Which of 10 crystals that contain aluminium has a band gap of 0.9 eV, within 0.1 eV? To answer this, the candidates are calculated one at a time with PBEsol in CP2K. The structures used here come from an earlier relaxation with r2SCAN. The mean atomic mass is already known for all candidates. It is given in the table below.

```
candidate   structure  mean atomic mass (u)
ScAl2InN4        P2/m                  33.7
TiNbAl3Co3       R-3m                  49.8
Al2B3As5           C2                  46.1
LaYAl2O6        P-3m1                  37.8
TiAlRu           Amm2                  58.6
AlGa2InP4         R3m                  50.6
Sc3Zn2AlO8       R-3m                  30.0
AlGa3SbAs3       Amm2                  72.8
Sc3AlCd2O8       R-3m                  36.8
Al2NiRh        P4/mmm                  53.9
```

For crystals that contain aluminium, a higher mean atomic mass mostly goes with a smaller band gap. The search uses this as a guide.

1. The first calculation is for TiNbAl3Co3. Its band gap is 0.0 eV.
2. This is too low. So the next candidate should have a lower mean atomic mass. It is Sc3AlCd2O8, with a mean atomic mass of 36.8 u. It gives 2.4 eV.
3. On a straight line through the last two points, the target lies at a mean atomic mass of about 44.9 u. Al2B3As5, with 46.1 u, is nearest among those left. Its result is 0.9 eV.

This crystal fits. Three runs were made in all.